### Setting the mean nearest-neighbour distance of Hf2TiTe2Se4 (P3m1) through the biaxial strain in the (0001) plane

The goal is a mean nearest-neighbour distance of 2.7035 Å for Hf2TiTe2Se4 (P3m1), within 0.0009 Å. We look for the biaxial strain in the (0001) plane that gives it. The runs use rev-vdW-DF2 in CP2K 2026.2. The catch is that runs exist for 0, +0.8, +1.6 and +2.4 % and for nothing in between.

At 0 %, the first run gives 2.6909 Å. The value came out too low. What we know is that stretching a crystal usually moves its atoms apart. So +0.8 % is the sensible next step. It gives 2.6969 Å.

Draw a straight line through the last two runs. It hits the target at about +1.68 %. The nearest setting we can use is +1.6 %, and it gives 2.7033 Å. This meets the target 2.7035 Å within the tolerance. No more runs are needed.